**The biaxial strain in the (001) plane required for a set maximum atomic spin moment in TiTaO4 (P-42_1m)**

Problem: find the biaxial strain in the (001) plane for which the maximum atomic spin moment of TiTaO4 (P-42_1m) equals 0.63 μB within a tolerance of 0.01 μB. Calculations use AM05 in VASP. Consider only -2.25, -1.5, -0.75 and 0 %, since runs at any other setting are not possible here.

We begin at -2.25 % and obtain 0.68 μB.

At the outermost setting the value is too high. The remaining candidates all lie on one side, and the next is -0.75 %. This run gives 0.64 μB.

The target is met at -0.75 %, where the calculation gives 0.64 μB. This required two runs.